Runs with PET-OMat-S in UPET 0.3.1 are used to locate the pressure at which the lattice parameter c of ZnGeN2 (Ima2) equals 5.20 Å, within 0.01 Å. The calculations can be done at 0, 5, 10 and 15 GPa and at no other settings.

Starting at 0 GPa, the result is 5.29 Å. Current value: too high. Since pressure usually shortens the lattice parameters, the next setting is 5 GPa. Result: 5.25 Å. From a linear estimate through the last two points, the target lies at about 11.2 GPa. The nearest setting available is 10 GPa, which gives 5.21 Å. The run at 10 GPa gives 5.21 Å, which meets the target. Runs made: three runs.